Goal: a mean nearest-neighbour distance of 2.2227 Å for BaSnO3 (cubic perovskite), within 0.0020 Å, by choice of share of Ba replaced by Sr. The runs are done with r2SCAN in VASP. Only the settings 0, 33.3, 66.7 and 100 % are available for runs.

We start at 100 % and obtain 2.2020 Å. The first result, taken at an end of the range, was too low. This leaves only one direction open. Running with 33.3 % gives 2.2223 Å. This meets the target of 2.2227 Å within the tolerance, and the search stops.